# Search among crystals of space group Cm for a target estimated Vickers hardness

Among 11 crystals of space group Cm, one with an estimated Vickers hardness of 4.82 GPa within 0.10 GPa is sought. PET-OMat-S+D3(BJ) calculations in UPET 0.3.1 treat one candidate at a time.

The table lists the bulk modulus of every candidate, taken from earlier calculations.

```
candidate      bulk modulus (GPa)
Al4B3P7                       111
Al5As4P                        75
Al2Ga5InSb8                    50
Al4GaInSb2As4                  62
In5As4P                        56
AlGa5Sb6                       49
GaIn4AsP4                      64
Ga5InP6                        78
Al2GaInSbAsP2                  64
Ga5As4P                        68
In3SbAs2                       49
```

Within crystals of space group Cm, earlier data link a higher bulk modulus with a higher estimated Vickers hardness in most cases. This guides the choice, and the rule is not applied beyond crystals of space group Cm.

A first calculation for In3SbAs2 yields 3.32 GPa.

The next candidate, Al4GaInSb2As4, has a higher bulk modulus of 62 GPa and gives 4.91 GPa.

This matches the target of 4.82 GPa within the tolerance, so the crystal is the one looked for.